We looked for the biaxial strain in the (001) plane at which CoRu7 (Pmmm) has a maximum atomic spin moment of 1.26 μB, to within 0.01 μB, using PBE in Quantum ESPRESSO. Runs were only possible at 0, +0.8, +1.6 and +2.4 %.

A first run was made at +2.4 % and gave 1.48 μB. After the first run at the end of the range gave too high a value, the only settings left were on one side of it. We ran +0.8 % next. The result was 1.34 μB. A straight line through the last two runs reached the target at about -0.11 %. The nearest available setting was 0 %, which gave 1.26 μB. It lay within the tolerance, and the search stopped there.